## Finding the biaxial strain in the (110) plane at which Ba2HfO4 (I4/mmm) reaches a given volume per atom

The task is to find the biaxial strain in the (110) plane for which the volume per atom of Ba2HfO4 (I4/mmm) equals 16.71 Å³, allowing 0.02 Å³. Runs are done with PBEsol in CP2K. Only -1, -0.5, 0, +0.5 and +1 % can be run, and nothing else is available.

Run 1, at 0 %, gives 16.60 Å³. The result is too low, and stretching a crystal usually gives it more volume. Moved to +0.5 % accordingly, which gives 16.71 Å³. That meets the target of 16.71 Å³ within tolerance. No further runs needed.